## AgNO3 (R3c) and strain along [0001] under uniaxial stress: a step-by-step search for a wanted transverse strain

Here we search for the strain along [0001] under uniaxial stress that brings the transverse strain of AgNO3 (R3c) to 0.6 %, to within 0.1 %. Each trial is a calculation with PBEsol in Quantum ESPRESSO 7.5. Only -2, -1, +1 and +2 % are available as settings for the runs, and any answer must be chosen from among them.

A first run at -1 % gives us 0.3 %.
Because the current value is too low, we need to push it the other way. Here a basic physical fact helps: a crystal that is stretched in one direction usually shrinks across it. Following it, we choose -2 % and obtain 0.6 %.
The result lies within the tolerance, which means the search is finished. Reaching 0.6 % took two runs.